### Ti (P6/mmm): finding the right strain along [1-100] under uniaxial stress for a target volume per atom

So for Ti (P6/mmm), we're looking for the strain along [1-100] under uniaxial stress where the volume per atom comes out at 17.319 Å³, within 0.020 Å³. The runs are PET-MAD-S 1.6, done in UPET 0.3.1. Runs are possible at -2.4, -1.2, 0, +1.2 and +2.4 %. That's the full list.

The first run is at +1.2 %, and it gives 17.221 Å³. The last value was too low. We know stretching a crystal usually gives it more volume. That tells us the side to search. +2.4 % is next, and it gives 17.316 Å³. That is inside the tolerance. We end the search after two runs.